Which of these 13 films that contain titanium has a density of states near the Fermi level of 1.34 states/eV per atom, within 0.02 states/eV per atom? I calculated the density of states near the Fermi level with PBE in Quantum ESPRESSO, one candidate at a time.

The table below gives the mean nearest-neighbour distance of each candidate, taken from earlier calculations.

```
candidate        crystal structure    film  mean nearest-neighbour distance (Å)
TiPtSiGe(100)               Pmn2_1   5.4 Å                                2.521
Hf2TiCN2(010)                 Imm2   9.0 Å                                2.153
ZrTiSi4(010)                P2_1/m   5.4 Å                                2.508
Zr2HfTiN2(010)                Amm2   7.7 Å                                2.168
ZrTiCu2(110)                P4/mmm   6.7 Å                                2.632
Ti2NbCN2(10-10)              P-3m1  10.6 Å                                2.055
Hf2TiN3(001)                  Immm  14.2 Å                                2.170
TiVWN3(010)                   Amm2   4.3 Å                                2.018
TiNbP2(100)                   Imm2   8.3 Å                                2.452
TiNbCN(11-20)                  R3m   4.6 Å                                2.089
HfTi4N5(001)                  Immm  15.3 Å                                2.084
ZrHfTiN3(010)                 Imm2   9.0 Å                                2.147
TiTaSi3Ge(100)                  C2   4.3 Å                                2.536
```

Among films that contain titanium, a larger mean nearest-neighbour distance has mostly gone with a higher density of states near the Fermi level in earlier results, so I let that guide which candidate to try.

The search starts at Ti2NbCN2(10-10), whose density of states near the Fermi level is 0.43 states/eV per atom.

That is too low, so next is a crystal with a larger mean nearest-neighbour distance: ZrTiCu2(110), with 2.632 Å. It gives 1.34 states/eV per atom.

This is the crystal I was looking for, so the search ends here.